For Na2La2Ti3O10 (I4/mmm), we want the biaxial strain in the (001) plane that gives a minimum direct gap of 2.01 eV within 0.01 eV. Calculations with PBEsol in VASP settle this. The set of possible settings is limited to 0, +1.5, +3 and +4.5 %.

We start at 0 % and obtain 2.22 eV. An extreme setting was used first, and the result was too high. The remaining candidates all lie on one side of it. Next is +1.5 %, with a result of 2.14 eV. A straight line through the two latest results hits the target at about +3.9 %. The closest setting is +4.5 %, with a result of 2.01 eV. The result lies within the tolerance, and the search is done after three runs.